The task is to find, among 11 crystals that contain niobium, one with a formation energy of 0.261 eV/atom within 0.050 eV/atom. Each candidate is calculated in turn with r2SCAN in VASP 6.6.1. The mean nearest-neighbour distance of each candidate is known from earlier calculations:

| candidate | structure | mean nearest-neighbour distance (Å) |
|---|---|---|
| NbHg | Pmma | 2.8987 |
| Hf5NbB4 | P4/m | 2.2744 |
| Hf2NbVN4 | P-6m2 | 2.1812 |
| Nb2AlCu | Pmmm | 2.7427 |
| ZrTi3NbN5 | I4mm | 2.1203 |
| Nb2NiPt | P2/m | 2.6659 |
| NbPdGe | P4/nmm | 2.6043 |
| Nb2MoN3 | P4/mmm | 2.1516 |
| HfTaNbN3 | Amm2 | 2.2393 |
| TaNb3Rh12 | Im-3m | 2.7357 |
| TaNb3Sb2As2 | Pmm2 | 2.6828 |

For crystals that contain niobium, earlier results suggest that a larger mean nearest-neighbour distance mostly comes with a higher formation energy. The candidates are picked with this in mind.

1. First comes TaNb3Sb2As2. Its formation energy is −0.424 eV/atom.
2. Below the target: a larger mean nearest-neighbour distance is needed, and NbHg, at 2.8987 Å, gives 0.230 eV/atom.

The search therefore ends here, after two runs, with the crystal that reaches 0.261 eV/atom.